### Search among crystals that contain potassium for a given Debye temperature

Goal: a Debye temperature of 195 K, within 8 K, among 14 crystals that contain potassium. One candidate per run, calculated with PBE in GPAW 26.7.0.

Each candidate's mean nearest-neighbour distance, as obtained in earlier calculations, is given here.

```
candidate     structure  mean nearest-neighbour distance (Å)
KYC4               C2/m                               1.7644
K3Bi           P6_3/mmc                               3.6170
CsK3I2Br2        I4/mmm                               3.4688
KCl           rock salt                               3.1761
K2TiF6            P-3m1                               2.1132
K2Pb2SbP           P3m1                               3.0564
KTaAg2S4          I-42m                               2.4788
KInSn      half-Heusler                               3.2271
Cs2KGaF6          Fm-3m                               2.2834
CsK3Cl4           Pm-3m                               3.2962
K2S        antifluorite                               3.2296
KNa           CsCl type                               4.1101
KNaGeF6           F-43m                               2.0105
KYS2               R-3m                               2.8757
```

Earlier results for crystals that contain potassium indicate that those with a larger mean nearest-neighbour distance mostly have a lower Debye temperature, and the search uses this.

Starting with KNaGeF6, the result is 317 K.

To lower the result, KCl is tried, with a larger mean nearest-neighbour distance of 3.1761 Å. It gives 230 K.

From a straight line through the last two runs, the target lies near a mean nearest-neighbour distance of 3.6450 Å. K3Bi (3.6170 Å) is nearest among the rest and gives 131 K.

Linear estimate: mean nearest-neighbour distance of about 3.3320 Å. Nearest remaining candidate: CsK3Cl4 (3.2962 Å), giving 189 K.

The crystal therefore meets the target 195 K, which completes the search.